## Young's modulus of Si (diamond) as a function of share of Si replaced by C

Exercise: at which share of Si replaced by C does the Young's modulus of Si (diamond) reach 490 GPa, within 40 GPa? We answer this with PBEsol calculations in VASP. Consider only 0, 62.5, 75 and 100 %, since runs at any other setting are not possible here.

The run at 0 % returns 152 GPa. At the outermost setting the value is too low. The remaining candidates all lie on one side, and the next is 62.5 %. This run gives 508 GPa.

Since this agrees with the target 490 GPa within the tolerance, the search stops here. An interpolation between the calculated points places an exact 490 GPa at roughly 59.3 %.